Task: find the pressure at which the lattice parameter a of AlGaAg2O4 (C2/m) reaches 11.463 Å, within 0.020 Å. Calculations with PBEsol in VASP answer this. Runs are possible only at 0, 5, 10, 15 and 20 GPa.

A first calculation at 5 GPa yields 11.687 Å. The value is too high. Since pressure usually shortens the lattice parameters, the next run uses 15 GPa, which gives 11.474 Å. The target is met within the tolerance, which ends the search.